For Al4NiRhMo2 (R-3m), we look for the pressure that gives a volume per atom of 12.85 Å³ within 0.04 Å³. The volume per atom is calculated with LDA, using SIESTA. The available settings are 0, 4, 8 and 12 GPa. Values between them cannot be run.

At 0 GPa, the first run gives 13.39 Å³.

At this point the result is too high. It is known that pressure lowers the volume per atom. Applying this, the next setting is 8 GPa, and the run gives 12.87 Å³.

The value is close enough to the target of 12.85 Å³, so no further run is needed.